### The lattice parameter b of Fe3NiB4 (Pm) as a function of share of B replaced by C

For Fe3NiB4 (Pm), we seek the share of B replaced by C at which the lattice parameter b equals 2.9262 Å within 0.0050 Å, using PBEsol calculations in VASP. For reference, the available settings are 0, 6.25, 12.5 and 25 %, and no others.

We begin at 0 %, which gives 2.9472 Å.
A value above the target at the outermost setting leaves settings on one side only. The next, 6.25 %, yields 2.9258 Å.
The value is now close enough to 2.9262 Å, and the search ends after two runs.
For reference, interpolating the results gives about 6.13 % as the setting for exactly 2.9262 Å.